At which pressure does the lattice parameter b of ZnCd2F6 (Immm) reach 5.197 Å, within 0.006 Å? We answer this with LDA calculations in CP2K. The available settings are 0, 3, 6 and 12 GPa, and no others can be used for a run.

The starting run at 0 GPa comes out at 5.232 Å.

The value so far is too high. Since pressure usually shortens the lattice parameters, the next run uses 3 GPa, which gives 5.197 Å. With this, we are within the tolerance of the target, and no further runs are needed.